Objective: find the strain along [001] under uniaxial stress at which the band gap of SnO2 (rutile) reaches 0.922 eV within 0.020 eV. Each run is a PBEsol calculation in the unnamed code. Runs are available only at the following settings: -3, -1.5, 0, +1.5 and +3 %.

Starting at +3 %, the result is 0.716 eV.

First run: boundary setting, value too low. Consequently only one direction is open. The next run, with +1.5 %, returns 0.815 eV.

Assuming a linear dependence between the last two runs gives -0.1 %. The closest setting available, 0 %, yields 0.919 eV.

This is within the tolerance, and the search ends.